A scan over the strain along [0001] under uniaxial stress to reach a wanted basal-plane Drude plasma energy for NbB2 (P6/mmm)

We want to find the strain along [0001] under uniaxial stress that brings the basal-plane Drude plasma energy of NbB2 (P6/mmm) to 8.600 eV, give or take 0.008 eV, using r2SCAN in the unnamed plane-wave code. Runs can be done at -1, -0.5, 0, +0.5 and +1 %, but not at any setting in between or beyond.

Our starting point is 0 %, which gives 8.585 eV.

That is too low, and one run does not show which way to go, so a second run is made at +0.5 %. It gives 8.605 eV. This lies within the tolerance, and we stop here after two runs.